The goal is to find, among 12 crystals of space group Pm that contain nickel, one with a Debye temperature of 393.57 K ± 3.00 K. Each candidate is calculated with EAM in LAMMPS.

The table below lists the known mean atomic mass for every candidate.

```
candidate,mean atomic mass (u)
FeNi2Pt,92.08
CoNi2PdPt,95.56
CoNiPdPt,104.78
Fe3Co3Ni5Pt,69.41
Co3Ni3Pd2,70.71
FeCoNi8PdPt,73.82
Fe6Co2Ni3Pt,68.67
Fe3Ni5,57.62
Fe2Ni8PdPt,73.56
FeCoNiPt,92.14
Fe2Ni5Pd4Pt,85.49
Fe5Ni4Pt3,91.60
```

For crystals of space group Pm that contain nickel, earlier results link a higher mean atomic mass to a lower Debye temperature in most cases. This trend guides which candidate is tried next.

We start with Fe6Co2Ni3Pt. Its Debye temperature comes out as 309.70 K. The value falls short. Fe3Ni5, with a lower mean atomic mass of 57.62 u, is tried next and gives 393.79 K. The search therefore ends here, with this crystal as the one sought.